**Biaxial strain in the (0001) plane required for a target minimum direct gap in Mg3ZnSi2O8 (R-3m)**

Task: find the biaxial strain in the (0001) plane at which the minimum direct gap of Mg3ZnSi2O8 (R-3m) reaches 3.33 eV, within 0.03 eV. Calculations with PBE in Quantum ESPRESSO answer this. The answer must come from runs at 0, +0.8, +1.6 and +2.4 %, since these are the only settings that can be computed.

Starting at 0 % gives 3.57 eV. The first run already used a setting at the end of the range, and its value came out too high. That leaves only the settings on one side of it, so the next run uses +0.8 %. It gives 3.42 eV. The last two runs, joined by a straight line, meet the target at roughly +1.28 %. The next run is at +1.6 %: 3.26 eV. Look at +0.8 % and +1.6 %. No other setting lies between them. The target of 3.33 eV falls between their results. But both results miss the tolerance. So the search ends with +1.6 % as the closest, at 3.26 eV. Drawing a straight line between the two results gives about +1.25 %.